## Finding the pressure that gives Si2Ge3Sn3 (P3m1) a desired lattice parameter c

For Si2Ge3Sn3 (P3m1), the pressure is sought at which its lattice parameter c comes to 13.794 Å, within 0.020 Å, by means of PET-OMat-S calculations performed with UPET 0.3.1. Calculations are available only at 0, 1.5, 3 and 6 GPa, so the answer can be given only in terms of these settings.

At 0 GPa, the initial run produces 14.116 Å. The value obtained so far is too high, and since pressure usually shortens the lattice parameters, the next run was placed at 3 GPa, which gave 13.935 Å. A straight line through the last two runs reaches the target at about 5.3 GPa. The nearest available setting is 6 GPa, which gives 13.792 Å. With this value inside the tolerance, the search is complete, having taken three runs in total.